This run series determines the pressure at which the mean nearest-neighbour distance of NiCu3 (Cmmm) reaches 2.4726 Å, within 0.0020 Å. Each run is an EAM calculation in LAMMPS 22 Jul 2025. Calculations are restricted to the settings 0, 1.5, 3, 4.5 and 6 GPa.

A first calculation is made at 0 GPa. It returns 2.4836 Å. The value so far is too high. Since pressure usually brings the atoms closer together, the next setting is taken from the side this points to. That setting is 1.5 GPa. It gives 2.4735 Å. The result matches the target of 2.4726 Å within the tolerance. No further runs are needed.